To find the share of Si replaced by Ge at which Zr4Pd3PtSi4 (Pm) attains a mean nearest-neighbour distance of 2.610 Å, within 0.002 Å, we performed a series of PBE calculations with the unnamed plane-wave code. Since runs are possible only at 0, 25, 50, 75 and 100 %, the answer is restricted to these values.

At 0 %, the initial run gives 2.587 Å. The opening run used an extreme setting and fell short of the target. This left settings on only one side to test, so 50 % was tried next and yielded 2.610 Å. This value lies within the tolerance, so the search was complete after two runs.